This search goes through 11 crystals that contain hafnium to find one with a maximum zone-centre phonon frequency without LO shift of 611 cm⁻¹, within 20 cm⁻¹. Candidates are calculated one by one with PBE, using CP2K.

Earlier calculations give the volume per atom of each candidate, as listed below.

| candidate | volume per atom (Å³) |
|---|---|
| HfTiN2 (P4/mmm) | 10.7 |
| Hf2SN2 (P-3m1) | 14.2 |
| YHf2Nb (Pmm2) | 23.4 |
| Hf2AlCu (P4/mmm) | 17.8 |
| HfGeO4 (P-42_1m) | 11.3 |
| Ba2HfTiS6 (Fm-3m) | 24.0 |
| HfSiSe (P4/nmm) | 18.2 |
| ZrHfSe4 (P-4m2) | 24.2 |
| HfN (zinc blende) | 14.6 |
| HfGeO3 (cubic perovskite) | 13.6 |
| Zr2HfTiO8 (Immm) | 12.3 |

Among crystals that contain hafnium, a larger volume per atom mostly goes with a lower maximum zone-centre phonon frequency without LO shift, as earlier results show. We use this to choose among the candidates. Candidate 1 is HfN, with a calculated maximum zone-centre phonon frequency without LO shift of 480 cm⁻¹. To raise the result, we choose a smaller volume per atom. The candidate HfGeO4 (11.3 Å³) gives 779 cm⁻¹. From the last two results, a straight line points to a volume per atom near 13.2 Å³. HfGeO3 is nearest among those left, with 13.6 Å³, and gives 603 cm⁻¹. No further crystals need to be checked, because this result is within the tolerance. This crystal is the one that was looked for.